Among 8 crystals of space group F-43m that contain silicon, a crystal with a net spin moment per atom of 1.206 μB is sought, with a tolerance of 0.030 μB. Each candidate is calculated in turn, using PBEsol in the unnamed plane-wave code. Earlier calculations provide the mean nearest-neighbour distance of the candidates. The following table summarises them.

```
candidate	mean nearest-neighbour distance (Å)
Cu6SiO8	1.81
MnFeRhSi	2.48
TiNi4SiO8	1.82
FeCoRuSi	2.47
MnCoRuSi	2.48
MnCoOsSi	2.49
MnCoIrSi	2.51
CrCoRuSi	2.48
```

Earlier results for crystals of space group F-43m that contain silicon point to a relation between mean nearest-neighbour distance and net spin moment per atom. A larger mean nearest-neighbour distance mostly comes with a larger net spin moment per atom. The search is guided by this relation.

Beginning with MnCoRuSi, the calculated net spin moment per atom is 1.000 μB.

A result that is too low calls for a larger mean nearest-neighbour distance. The candidate MnCoIrSi has 2.51 Å. It yields 1.250 μB.

The result is above the target. The next candidate, MnCoOsSi, has a smaller mean nearest-neighbour distance of 2.49 Å and gives 1.000 μB.

The three runs did not yield a crystal that meets the target of 1.206 μB. On the basis of the results and the search rule, such a crystal would have a mean nearest-neighbour distance between 2.49 Å and 2.51 Å. There is no remaining candidate in that range. The closest value obtained was 1.250 μB, for MnCoIrSi.